Ionisation energy of ZrHfSe4 (single layer) as a function of biaxial strain in its plane

At what biaxial strain in its plane is the ionisation energy of ZrHfSe4 (single layer) equal to 5.712 eV, within 0.010 eV? PBE calculations in GPAW give the answer. The available settings are 0, +0.8, +1.6 and +2.4 %, and no others can be run.

At 0 % the result is 5.593 eV. Starting at the extreme setting left a value that is too low. Every remaining setting lies on one side. The next run uses +0.8 % and gives 5.668 eV. The last two results, joined by a straight line, hit the target at about +1.27 %. A run at +1.6 %, the nearest setting, gives 5.739 eV. No available setting reaches 5.712 eV within the tolerance. The results for +0.8 % and +1.6 %, which are neighbours, enclose it. Of these, +1.6 % is closer, giving 5.739 eV. Drawing a straight line between them, the target is met near +1.30 %.